The task is to find one of 13 crystals of space group Pm whose Young's modulus is 337 GPa, within 5 GPa. The Young's modulus is obtained from calculations with SevenNet-l3i5 in SevenNet, made for a single candidate at a time. Earlier calculations provide the volume per atom for every candidate, as collected below.

| candidate | volume per atom (Å³) |
|---|---|
| SiGe2Sn3N8 | 14.35 |
| Hf2V2Si3Ge | 15.74 |
| Si3Sn2Pb3 | 33.02 |
| Be2Si2As3P | 18.75 |
| SiGeSnN4 | 13.21 |
| Mg3CdHg2Te6 | 35.84 |
| Ni2PdPtGe4 | 15.14 |
| Zn7HgS8 | 21.05 |
| Mg3CdNi2Te6 | 30.00 |
| Zr2HfTi3H6 | 11.54 |
| SrZrSnPbO6 | 14.60 |
| Hf4V2C3N3 | 11.07 |
| Al8As3P5 | 21.72 |

Earlier results for crystals of space group Pm show that those with a larger volume per atom mostly have a lower Young's modulus. This guides the choice among the candidates.

1. A first calculation, for Mg3CdHg2Te6, gives 30 GPa.
2. The value is below the target, and the next candidate is therefore Hf4V2C3N3, whose volume per atom of 11.07 Å³ is smaller. Its result is 335 GPa.

The value lies within the tolerance, so this is the crystal the search was meant to find.